Setting the change in volume per atom of SiC (Pnnm) by adjusting the pressure

Here the goal is a change in volume per atom of −3.6 % for SiC (Pnnm), within 0.2 %, and the setting to vary is pressure. All runs use PBE+D3(BJ) in CP2K 2026.2. Settings other than 4, 8, 12 and 16 GPa could not be run, so only those values are covered.

The first run, at 12 GPa, gives −5.1 %. The result falls short, but one point can't tell which way to move. At 16 GPa, the second run gives −6.6 %. The last two results, joined by a straight line, hit the target at roughly 8.0 GPa. So next is 8 GPa, giving −3.6 %. That is within tolerance of the target, so the search stops here.